The task is to find, among 11 crystals of three elements, one whose effective hole mass is 3.758 mₑ within 0.090 mₑ. Calculations use PBE in VASP, one crystal at a time. The table lists the minimum direct gap of every candidate, taken from earlier calculations.

```
candidate  structure  minimum direct gap (eV)
Ga6P5N          C222                     0.75
CaZn2O3         P3m1                     1.14
Y4GaN5          R-3m                     1.16
BaTi2O5         C2/m                     2.40
Sc4GaN5         R-3m                     1.36
ZnCdTe2         Pmm2                     0.73
Zn2Al2O5    P6_3/mmc                     1.99
HfSnO4          Cmmm                     2.15
Zn3PbTe4        P3m1                     1.13
Sc3InN4         Cmmm                     0.78
LuB3O6            C2                     5.38
```

Earlier results for crystals of three elements show that those with a larger minimum direct gap mostly have a larger effective hole mass. This guides the choice here.

1. Zn3PbTe4 is run first and yields 0.361 mₑ.
2. That is too low, so a crystal with a larger minimum direct gap is next: BaTi2O5, at 2.40 eV. It gives 3.705 mₑ.

This is the crystal that was sought, and the search ends.